This section shows how to search a set of 9 crystals with the half-Heusler structure for a volume per atom of 18.220 Å³, within 0.200 Å³. The volume per atom of each candidate is calculated in turn with AM05 in Quantum ESPRESSO. To guide the search we use the mean atomic mass, which is known for each candidate and shown in the following table.

| candidate | mean atomic mass (u) |
|---|---|
| ZnAgP | 68 |
| VOsSb | 121 |
| NaZnAs | 54 |
| VFeP | 46 |
| ZrPdSi | 75 |
| LiZnAs | 49 |
| LiZnP | 34 |
| ZrCoBi | 120 |
| ZnHgP | 99 |

For crystals with the half-Heusler structure, earlier results suggest a simple rule: where the mean atomic mass is higher, the volume per atom is mostly larger as well. We let this rule guide the search. A first calculation is made for ZnHgP. The result is 19.987 Å³. This is too high, so we next choose a crystal with a lower mean atomic mass: ZrPdSi, whose mean atomic mass is 75 u. It gives 18.275 Å³. This crystal therefore meets the target of 18.220 Å³, and the search is complete. It took two runs.